TaNbN (P31m): share of Nb replaced by Zr required for a target lattice parameter a

The question is at which share of Nb replaced by Zr the lattice parameter a of TaNbN (P31m) reaches 5.316 Å, within 0.007 Å. Calculations with PBEsol in Quantum ESPRESSO answer it. Runs could be performed at 0, 33.3, 66.7 and 100 % and at no other settings.

The search starts at 66.7 %, which gives 5.355 Å. Since the value is too high and one run leaves the direction open, the next run is at 100 %, giving 5.409 Å. A linear estimate from the last two runs puts the target near 43 %. The closest setting available is 33.3 %, which gives 5.311 Å. This falls within the tolerance, which concludes the search.